Among 12 crystals of space group I4/mmm that contain silver, we seek one whose density is 9.72 g/cm³, within 0.20 g/cm³. Calculations with r2SCAN in the unnamed code check the candidates one at a time. For each candidate, the table shows its known mean atomic mass.

```
candidate   mean atomic mass (u)
Ag8Au                     117.77
Ga4Ag3                     86.07
AgRu3                     102.77
InAg4Sn2Sb                113.19
Al3Ag                      47.20
YAg2B2C                    56.38
In4Ag3                    111.84
Al2TlAgF8                  43.18
Al4Ag3                     61.65
In4Ag                     113.43
Cu3Ag                      74.63
NiCu2Ag                    73.41
```

For crystals of space group I4/mmm that contain silver, earlier results point one way. When the mean atomic mass is higher, the density is mostly higher too. That helps decide which candidate to try. AgRu3 comes first. It gives 11.95 g/cm³. That is too high. So the next crystal should have a lower mean atomic mass. We pick Cu3Ag, with 74.63 u. It gives 9.58 g/cm³. That is close enough to 9.72 g/cm³. The search among the crystals ends here.